**The in-plane stress of Cd (hcp) as a function of biaxial strain in the (10-10) plane**

We want to find the biaxial strain in the (10-10) plane at which the in-plane stress of Cd (hcp) comes to 0.73 GPa, to within 0.20 GPa, and use PBE calculations in SIESTA 5.4.2 for this purpose. Runs exist for -1.5, -0.75, +0.75 and +1.5 % and for no other settings, so the question has to be answered on this grid.

The search begins at -0.75 %, where the value is -0.74 GPa. Our current result is too low. We know from physics that more stretching needs more tensile stress. This points to +1.5 % as the next setting, and the calculation gives 1.46 GPa. The linear estimate from the last two runs is about +0.75 %. The nearest available setting is +0.75 %, and there the value is 0.80 GPa. With this value inside the tolerance, the search is complete after three runs.